Share of Se replaced by Te and the lattice parameter c of SnPbSeS (P4/mmm)

For SnPbSeS (P4/mmm), which share of Se replaced by Te gives a lattice parameter c of 5.923 Å within 0.010 Å? Calculations with LDA in CP2K decide. Restriction: the setting is limited to 0, 25, 50, 75 and 100 %.

The first run is at 0 % and gives 5.866 Å. Since the first run already sat at an end of the range and came out too low, every remaining candidate lies on one side of it. Next: 25 %. Result: 5.918 Å. This is close enough to the target, and the search ends here after two runs.